## Target band gap of InCu7O4 (C2/m): determination of the biaxial strain in the (001) plane

Calculations with PBEsol in the unnamed code determine the biaxial strain in the (001) plane at which the band gap of InCu7O4 (C2/m) comes to 0.31 eV, within 0.01 eV. Calculations are available only at 0, +0.75, +1.5 and +2.25 %.

Starting at 0 % gives 0.27 eV. Since the first run, at an extreme setting, came out too low, only the settings on one side remain. Setting +1.5 % follows and gives 0.35 eV. By a straight line through the last two results, the target lies at about +0.75 %. Run at the nearest setting, +0.75 %: 0.30 eV. This meets the target within the tolerance, and no further runs are needed.